We determine the pressure at which the volume per atom of SiGe (zinc blende) reaches 21.1 Å³ to within 0.1 Å³, using PET-OMat-S calculations performed with UPET. The available runs are restricted to settings of 0, 1, 2, 3 and 4 GPa.

The search starts at 2 GPa and returns 21.4 Å³.

The value obtained so far is too high. Since pressure lowers the volume per atom, the next run used 3 GPa, which gave 21.1 Å³.

The value thus meets the target of 21.1 Å³ within the stated tolerance, and the search ends here after two runs.